Matching a required work function within a set of films with (10-10) faces that contain lead

Calculations with PBE in GPAW 26.7.0 were run one candidate at a time to find which of 8 films with (10-10) faces that contain lead gives a work function of 4.02 eV within 0.03 eV.

Values of mean nearest-neighbour distance for all candidates, taken from previous calculations, were as follows.

| candidate | film | mean nearest-neighbour distance (Å) |
|---|---|---|
| Pt3Pb2Sb(10-10) | 11 Å, Sb at the surface | 2.7986 |
| Fe3Si2Pb(10-10) | 7 Å, Pb at the surface | 2.3950 |
| Sc3HfPb2(10-10) | 9 Å, Hf at the surface | 2.9421 |
| Sc2Pb(10-10) | 9 Å, Sc at the surface | 3.0063 |
| PtPb(10-10) | 11 Å, Pb at the surface | 2.8001 |
| Pt3SnPb2(10-10) | 11 Å, Sn at the surface | 2.7957 |
| YSc3Pb2(10-10) | 9 Å, Y at the surface | 3.0276 |
| Pt3Pb2Bi(10-10) | 11 Å, Bi at the surface | 2.7967 |

Previous results for films with (10-10) faces that contain lead had shown that a larger mean nearest-neighbour distance was mostly accompanied by a smaller work function, and the next pick was based on this.

1. Run one was done for Fe3Si2Pb(10-10) and gave 4.26 eV.
2. With the result too high, the search moved to a larger mean nearest-neighbour distance: Pt3SnPb2(10-10) (2.7957 Å), which gave 4.34 eV.
3. For Pt3SnPb2(10-10), the value went the wrong way despite the mean nearest-neighbour distance. Other factors evidently played a part, and the search went on. Since the value exceeded the target, Sc3HfPb2(10-10) was chosen for its larger mean nearest-neighbour distance of 2.9421 Å. The result was 3.90 eV.
4. Too low. The next candidate, PtPb(10-10), had a smaller mean nearest-neighbour distance (2.8001 Å) and gave 4.00 eV.

This crystal satisfied the criterion, and the search was closed.